Here is the question. Which of these 10 crystals that contain indium has a minimum direct gap of 2.04 eV, within 0.07 eV? We calculate the minimum direct gap one candidate at a time, with MS2 in GPAW 26.7.0. The structures were relaxed beforehand. That was done with PBE. The mean atomic mass is available for all candidates. Here are the values:

| candidate | structure | mean atomic mass (u) |
|---|---|---|
| LiInO2 | R-3m | 38 |
| AlIn2As2P | Cm | 73 |
| AlGaIn2O6 | P-6m2 | 42 |
| GaIn3P4 | P-43m | 67 |
| ScInCu2O4 | P-3m1 | 44 |
| Sc2InN3 | P-3m1 | 41 |
| ScInN2 | P4/mmm | 47 |
| GaIn2BN4 | Pm | 46 |
| AlGaInP3 | Cm | 51 |
| InAlN2 | R3m | 42 |

Earlier results give us a hint for crystals that contain indium. Those with a higher mean atomic mass mostly have a smaller minimum direct gap. We let this guide the choice.

Take GaIn2BN4 first. It gives 0.48 eV. That is too low. So we want a crystal whose mean atomic mass is lower. We take LiInO2, with a mean atomic mass of 38 u. It gives 2.57 eV. Use the last two results for a linear estimate. It gives a mean atomic mass near 40 u. The best match left is Sc2InN3, at 41 u, which gives 2.45 eV. That is too high. So we want a crystal whose mean atomic mass is higher. We take ScInCu2O4, with a mean atomic mass of 44 u. It gives 1.35 eV. We fell short. So we pick AlGaIn2O6, which has a lower mean atomic mass of 42 u. The result is 2.10 eV. That is close enough to the target. This crystal is the one, and it took five runs to find.